The aim is to find, among 11 crystals that contain phosphorus, one with a maximum zone-centre phonon frequency without LO shift of 410.93 cm⁻¹ within 20.00 cm⁻¹. Candidates are calculated one after the other with vdW-DF-C09 in SIESTA. Earlier calculations give the bulk modulus for every candidate, as shown in the following table.

```
candidate             bulk modulus (GPa)
Li2SbPO6 (R-3)                     165.6
LiZnP (half-Heusler)                70.9
AlPSe4 (I-4)                        29.6
InBSbP (R3m)                        73.6
Mg3P2 (P-3m1)                       62.9
AlP (wurtzite)                      82.6
GaBP2 (P3m1)                       106.2
B2PN (P-6m2)                       105.9
SrGa2P2 (P6_3/mmc)                  64.4
Al2PN (R3m)                        110.8
GaBP2 (R3m)                        108.8
```

Among crystals that contain phosphorus, a higher bulk modulus has mostly gone with a higher maximum zone-centre phonon frequency without LO shift in earlier results, and the search uses this as a guide.

Starting with Li2SbPO6, the result is 775.60 cm⁻¹.

Above the target, the search moves to a lower bulk modulus and takes Al2PN (110.8 GPa). This gives 633.08 cm⁻¹.

This lies above the target. With its lower bulk modulus of 82.6 GPa, AlP is calculated next and gives 435.45 cm⁻¹.

Joining the last two results by a straight line gives about 79.1 GPa as the bulk modulus for the target. InBSbP, with 73.6 GPa, is nearest among those left and gives 678.77 cm⁻¹.

Against the rule of thumb, the value for InBSbP departs from the target. The bulk modulus is therefore only a partial guide, and the search continues. Being above the target, this calls for a lower bulk modulus. AlPSe4, at 29.6 GPa, gives 408.72 cm⁻¹.

This crystal satisfies the tolerance and is the one looked for, and the search concludes after five runs.